Crystals of space group Imm2 that contain antimony screened for transverse speed of sound

We calculate the transverse speed of sound of 12 crystals of space group Imm2 that contain antimony one after the other with PBEsol in the unnamed plane-wave code, until a value lies within 0.030 km/s of 2.185 km/s.

Values of volume per atom from earlier calculations are available for all candidates and are shown in the following table.

<table>
<tr><th>candidate</th><th>volume per atom (Å³)</th></tr>
<tr><td>In5Sb3As2</td><td>31.9</td></tr>
<tr><td>BaSrCa2Sb2O</td><td>28.9</td></tr>
<tr><td>Al3Sb2As</td><td>26.9</td></tr>
<tr><td>AlIn2Sb3</td><td>32.6</td></tr>
<tr><td>Na2LiLu3Rh3Sb3</td><td>18.0</td></tr>
<tr><td>In2BSb3</td><td>28.0</td></tr>
<tr><td>AlGa2Sb2As</td><td>26.6</td></tr>
<tr><td>In5Sb2P3</td><td>28.7</td></tr>
<tr><td>Ga5SbAs4</td><td>23.8</td></tr>
<tr><td>Ga3SbAsP</td><td>23.6</td></tr>
<tr><td>In5SbAs4</td><td>29.4</td></tr>
<tr><td>AlGaBSb3</td><td>24.9</td></tr>
</table>

For crystals of space group Imm2 that contain antimony, earlier results indicate that the transverse speed of sound is mostly lower where the volume per atom is larger. The choice of candidates follows this trend. We start with Na2LiLu3Rh3Sb3: 2.280 km/s. Since the value is above the target, the next candidate has a larger volume per atom: Ga3SbAsP at 23.6 Å³, giving 2.802 km/s. The result for Ga3SbAsP moved away from the target, against the rule of thumb, so the volume per atom is not all that counts. The search continues. To bring the value down, In5Sb3As2 is chosen for its larger volume per atom of 31.9 Å³. It yields 1.996 km/s. A linear estimate from the last two results points to a volume per atom near 30.0 Å³. The closest remaining candidate is In5SbAs4, at 29.4 Å³, with 2.113 km/s. A straight line through the last two results puts the target at a volume per atom of about 27.9 Å³. Of the remaining crystals, In2BSb3 comes nearest (28.0 Å³) and gives 2.179 km/s. The search therefore ends: this is the crystal sought.